# Which biaxial strain in the (0001) plane sets the strain normal to the plane of ZnSe (wurtzite) to a given value

For ZnSe (wurtzite), I searched for the biaxial strain in the (0001) plane that gives a strain normal to the plane of -1.54 % within 0.20 %, using PET-MAD-S 1.6 in UPET 0.3.1. There are no runs outside -3, -1.5, +1.5 and +3 %, so intermediate settings cannot be checked.

I began at -1.5 % and got 0.88 %. Current result: too high. A crystal that is stretched in a plane usually gets thinner across it, so the correction points one way, and +1.5 % is the next run. It gives -0.86 %. The last two runs, joined by a straight line, reach the target at roughly +2.7 %. At +3 %, the nearest possible setting, the result is -1.65 %. That is within the tolerance of the target, so the search stops here after three runs.